Volume per atom of GaIn3Pt2 (P-4m2) as a function of strain along [100] under uniaxial stress

The strain along [100] under uniaxial stress at which the volume per atom of GaIn3Pt2 (P-4m2) reaches 21.552 Å³, within 0.010 Å³, is sought by calculations with MACE-MPA-0 in MACE 0.3.16. Runs are possible only at the following settings: -2, -1, 0, +1 and +2 %.

The search is started at 0 %, where 21.653 Å³ is obtained.

Because stretching a crystal usually gives it more volume, and the value so far is too high, the search was moved to −2 %. A value of 21.547 Å³ was found.

The result is close enough to 21.552 Å³, so the search is ended. In total, two runs were made.

Interpolation between the runs places exactly 21.552 Å³ at about −1.91 %.